The question is at which strain along [1-100] under uniaxial stress the uniaxial stress of Sc2O3 (R3m) reaches 1.3 GPa, within 0.1 GPa. Calculations with PBEsol in VASP answer it. Runs are available only at the following settings: -1, -0.5, +0.5 and +1 %.

Starting at -1 % gives a value of -1.4 GPa. It is known that more stretching needs more tensile stress. The value reached so far is too low. The next run therefore uses -0.5 %. Its result is -0.7 GPa. Drawing a straight line through the last two results gives about +0.93 %. The closest setting available is +1 %. It yields 1.3 GPa. This is close enough to the target. No further runs are needed.